Finding a crystal with a given minimum direct gap among crystals of three elements

Among 14 crystals of three elements, which one has a minimum direct gap of 2.972 eV, within 0.200 eV? To answer this, we calculate the minimum direct gap with PBE in CP2K, one candidate after another. Each structure had first been relaxed with a different method, PBEsol. We already know the mean atomic mass of all candidates. It is listed below.

<table>
<tr><th>candidate</th><th>mean atomic mass (u)</th></tr>
<tr><td>Li6ICl5 (Cmmm)</td><td>28.8</td></tr>
<tr><td>Si3GeO8 (C2)</td><td>23.7</td></tr>
<tr><td>Sc3AlN4 (C2/m)</td><td>27.2</td></tr>
<tr><td>Y3AlO6 (R3)</td><td>39.0</td></tr>
<tr><td>TiGeO4 (Pmmm)</td><td>30.7</td></tr>
<tr><td>Al3InAs4 (Cm)</td><td>61.9</td></tr>
<tr><td>MgZnO2 (R-3m)</td><td>30.4</td></tr>
<tr><td>Al3In2N5 (R-3m)</td><td>38.1</td></tr>
<tr><td>Al2SbAs (F-43m)</td><td>62.7</td></tr>
<tr><td>TiGeO4 (P-4m2)</td><td>30.7</td></tr>
<tr><td>AlInO3 (P6_3/mmc)</td><td>38.0</td></tr>
<tr><td>Ca2SnO4 (Pbam)</td><td>37.6</td></tr>
<tr><td>AlIn3O6 (R3)</td><td>46.7</td></tr>
<tr><td>Sr3GeSe4 (Pm-3m)</td><td>81.4</td></tr>
</table>

Earlier results suggest a rule that holds for crystals of three elements. Where the mean atomic mass is higher, the minimum direct gap is mostly smaller. We follow this rule in choosing candidates.

The search starts with Al2SbAs, which gives 0.504 eV. The result lies below the target. We therefore turn to a crystal with a lower mean atomic mass: Ca2SnO4, at 37.6 u. Its value is 2.924 eV. The search is complete after two runs. This is the crystal sought.